This memo tracks a search over 10 crystals of space group Cm. Target band gap: 0.36 eV, within 0.08 eV. Runs use LDA in the unnamed code, one crystal at a time.

The candidates and their formation energy, as found in earlier calculations, are as follows.

```
candidate,formation energy (eV/atom)
Mg2CdHg2Te3S2,-0.57
Mg3Hg2Te3S2,-0.69
Cs2TiI2BrCl3,-1.84
B4PN3,-0.79
La3LuO6,-3.72
B4P3N,-0.36
Zn2HgSeS2,-0.62
Li3PSe3S,-0.83
Ge2Sn2Te3Se3,-0.19
Al3Ga3Sb5As,-0.15
```

Earlier results for crystals of space group Cm show that a higher formation energy mostly goes with a smaller band gap. This guides the choice.

The first run is on Cs2TiI2BrCl3. It gives 0.56 eV.

Too high. Next is a crystal with a higher formation energy: Li3PSe3S, at -0.83 eV/atom. It gives 1.94 eV.

The result for Li3PSe3S moved away from the target, against the rule of thumb. The formation energy does not decide alone. The search continues. To bring the value down, the next candidate is Ge2Sn2Te3Se3, whose formation energy is higher at -0.19 eV/atom. The result is 0.00 eV.

Linear estimate from the last two results: formation energy near -0.31 eV/atom. Closest remaining candidate: B4P3N, at -0.36 eV/atom. Result: 0.38 eV.

This is the crystal in question, and the search is done.